Among 9 crystals of space group P1 that contain oxygen, a crystal with a lattice parameter a of 5.53 Å, within 0.03 Å, was sought. Candidates were calculated one after another using PET-OMAD-S in UPET. Each candidate is listed below with its mean atomic mass, which was known before the search.

```
candidate      mean atomic mass (u)
CdSiGeSnO7                     40.3
ZrHfTi2O8                      41.1
Ga3In5O12                      48.8
Si2GeSnO8                      31.3
TiSi2GeN4O2                    26.5
HfSiGe2N4O2                    44.0
Si2As3PO14                     26.8
TaNbV2O10                      38.3
Sr3CaZn2W2O12                  49.7
```

Among crystals of space group P1 that contain oxygen, a higher mean atomic mass had mostly gone with a larger lattice parameter a in earlier results, and the choice was guided by this.

The first calculation, for Si2GeSnO8, gave 5.03 Å.

The result was below the target, so the next candidate had a higher mean atomic mass. This was HfSiGe2N4O2 (44.0 u), which gave 5.17 Å.

Being too low, the value called for a crystal with a higher mean atomic mass. Sr3CaZn2W2O12, at 49.7 u, was chosen and gave 5.55 Å.

The tolerance was met with this crystal, and the search ended.